The volume per atom of Ru (hcp) depends on the pressure, and GFN1-xTB runs in tblite are used to find where it reaches 13.87 Å³, within 0.01 Å³. The workflow accepts 0, 1.5, 3 and 4.5 GPa as settings and no others.

The initial run is made at 1.5 GPa and gives 13.96 Å³. The current value is too high. Since pressure lowers the volume per atom, the next run uses 3 GPa, which gives 13.87 Å³. That lies within the tolerance, which ends the search.